## Screening crystals that contain aluminium for a target effective electron mass

Using LDA in CP2K, we calculate the effective electron mass of 11 crystals that contain aluminium in sequence until one reaches 0.36 mₑ within 0.02 mₑ. Prior relaxation of the structures used r2SCAN. The table lists the band gap for every candidate, taken from previous calculations.

```
candidate,structure,band gap (eV)
Zr2Al2O7,C2/m,3.479
Al3Ga3In2N8,Pm,1.134
Al4Ga3InN8,Cm,2.146
Al6As5N,P31m,0.724
Al4SbAs3,Pmm2,0.886
AlIn2BN4,Pm,0.740
Al5GaN6,P-6m2,2.630
ScAl2B5P8,Cm,0.363
Al4GaB3As8,Cm,0.532
Al2BN3,P3m1,4.403
YScAl2N4,P4/mmm,0.317
```

Among crystals that contain aluminium, previous calculations indicate that those with a larger band gap tend to have a larger effective electron mass. The search uses this trend.

1. First, Al4GaB3As8 is calculated, yielding 0.14 mₑ.
2. The result falls short of the target. We turn to Al3Ga3In2N8, whose band gap is larger at 1.134 eV, and obtain 0.19 mₑ.
3. Linear estimation gives a band gap of about 3.181 eV for the target. Among the candidates left, Zr2Al2O7 lies nearest at 3.479 eV, and its result is 1.27 mₑ.
4. This is too high, so a crystal with a smaller band gap follows: Al4Ga3InN8, with 2.146 eV. It gives 0.24 mₑ.
5. A linear estimate from the last two results places the target near a band gap of 2.301 eV. The closest remaining candidate, Al5GaN6 at 2.630 eV, yields 0.37 mₑ.

The search concludes with this crystal, which matches the target.